Among 14 tungsten vacancies, a crystal with a defect formation energy of -1.393 eV, within 0.200 eV, is sought. Candidates are calculated one after the other with PET-OMAD-S in UPET. Below, the candidates are listed together with their maximum shift of a host atom, known from earlier calculations.

| candidate | crystal structure | defect | max. shift of a host atom (Å) |
|---|---|---|---|
| TiWN2 | P3m1 | W vacancy (site 1 of 2), cell of 31 atoms | 0.251 |
| ZrW2 | cubic Laves | W vacancy, cell of 23 atoms | 0.055 |
| HfWO4 | P4/mmm | W vacancy, cell of 23 atoms | 0.270 |
| Ta7W | Im-3m | W vacancy, cell of 31 atoms | 0.066 |
| Al5W | P6_322 | W vacancy, cell of 35 atoms | 0.053 |
| W2Mo | P-3m1 | W vacancy, cell of 26 atoms | 0.026 |
| WMoN2 | P3m1 | W vacancy (site 1 of 2), cell of 31 atoms | 0.198 |
| WP | Pnma | W vacancy, cell of 31 atoms | 0.163 |
| TaW3Si8 | I4/mmm | W vacancy (site 1 of 2), cell of 23 atoms | 0.030 |
| W4MoN5 | P-6m2 | W vacancy (site 1 of 2), cell of 39 atoms | 0.155 |
| TaWSi4 | C2/m | W vacancy, cell of 35 atoms | 0.067 |
| W5Ge3 | P6_3/mcm | W vacancy (8-fold site), cell of 31 atoms | 0.163 |
| MgW | Cmmm | W vacancy, −1.5% biaxial strain in the (001) plane, cell of 35 atoms | 0.199 |
| W2C | Pbcn | W vacancy, cell of 23 atoms | 0.114 |

In choosing candidates, use is made of earlier results for tungsten vacancies, in which a lower defect formation energy was mostly found where the maximum shift of a host atom was larger.

A first calculation was made for the W vacancy in W2C, giving 2.295 eV. That is too high, so the next candidate should have a larger maximum shift of a host atom: the W vacancy in HfWO4, with a maximum shift of a host atom of 0.270 Å. It gives -1.258 eV. The result matches the target, -1.393 eV, and this crystal is accepted. The search is completed after two runs.